This run series determines the strain along [111] under uniaxial stress at which the mean nearest-neighbour distance of AlIr (CsCl type) reaches 2.5038 Å, within 0.0040 Å. Each run is an LDA calculation in VASP. Calculations are restricted to the settings -3, -2, -1 and 0 %.

The starting setting is 0 %. The calculated value there is 2.5789 Å. The value so far is too high. Since stretching a crystal usually moves its atoms apart, the next setting is taken from the side this points to. That setting is -1 %. It gives 2.5531 Å.

The last two results define a straight line. This line meets the target at about -2.9 %. The next run uses the nearest setting, -3 %, and gives 2.5015 Å. This value lies within the tolerance. The search is complete after three runs.